Search for the biaxial strain in the (11-20) plane that brings the strain normal to the plane of GaN (wurtzite) to -1.1 %, within 0.1 %. The values are calculated with Stillinger-Weber in LAMMPS. Runs can be made only at -1.6, -0.8, +0.8 and +1.6 %. Settings in between cannot be run.

Start at -0.8 %. Result: 0.6 %.

Because a crystal that is stretched in a plane usually gets thinner across it and the current value is too high, the next setting to try is +1.6 %. This yields -1.2 %.

That meets the tolerance, and the search stops after two runs.